Finding the biaxial strain in the (0001) plane that gives SiC (wurtzite) a chosen band gap

The biaxial strain in the (0001) plane is adjusted until the band gap of SiC (wurtzite) lies within 0.02 eV of 2.33 eV. Each run uses PBE as implemented in FLEUR. The crystal structures had been relaxed with PBEsol before these calculations. The available runs cover the settings -1.5, -0.75, 0, +0.75 and +1.5 %. No other setting can be run.

The initial setting is 0 %. It gives 2.28 eV.
The value falls short of the target. A second setting, +1.5 %, is tried to see how the result responds. It gives 2.40 eV.
Drawing a straight line through the last two points places the target near +0.63 %. At +0.75 %, the nearest setting, the result is 2.37 eV.
No available setting gives a result within the tolerance. The target of 2.33 eV is bracketed by the neighbouring settings 0 % and +0.75 %. Of these, +0.75 % comes closest, with 2.37 eV. A straight line through the two results meets the target at roughly +0.42 %.